# Picking one of the crystals that contain iron by its maximum atomic spin moment

The goal is a maximum atomic spin moment of 3.0 μB, within 0.1 μB, among 9 crystals that contain iron. The candidates are calculated one by one with AM05 in SIESTA.

Below is the volume per atom of every candidate as obtained in earlier calculations.

| candidate | volume per atom (Å³) |
|---|---|
| Fe3Au (Cu3Au type) | 12.8 |
| FeRuBi2O6 (C2/m) | 12.1 |
| FeNi2 (I4/mmm) | 10.6 |
| K2FeCuH6 (P4/mmm) | 10.8 |
| Fe3Pt (Cu3Au type) | 12.3 |
| MnFe2 (Fmmm) | 10.7 |
| Fe4Co3Pt (P4/mmm) | 11.6 |
| LiFe2CuO6 (R32) | 8.8 |
| Sr2CrFeSe6 (Fm-3m) | 23.2 |

To pick candidates, we rely on what earlier results for crystals that contain iron show: those with a larger volume per atom mostly also have a larger maximum atomic spin moment.

1. The search begins with LiFe2CuO6, at 1.9 μB.
2. Because the result is too low, we choose Sr2CrFeSe6 next, whose volume per atom of 23.2 Å³ is larger. Its value is 3.0 μB.

With this result the search is complete, as this crystal is the one we set out to find.